What we set out to find was the shear strain between [001] and [110] that brought the Fermi velocity of Ta (bcc) to 6.111 ×10⁵ m/s within 0.005 ×10⁵ m/s, using r2SCAN+rVV10 calculations in VASP. Only the settings 0, +1.12, +2.25 and +3.38 % are admissible for the calculations.

Our first try was at 0 %, which came out at 6.166 ×10⁵ m/s. That first run, at the outermost setting, gave a value that was too high. Nothing lay past it, so we went the other way to +1.12 %, and the result was 6.146 ×10⁵ m/s. Going by a straight line through the two latest results, the target sat at roughly +3.1 %. The closest setting on offer was +3.38 %, which came out at 6.057 ×10⁵ m/s. The linear estimate from the last two runs put the target at about +2.0 %, so we went to +2.25 %, the nearest available setting. That gave 6.109 ×10⁵ m/s. That landed within the tolerance, which ended the search.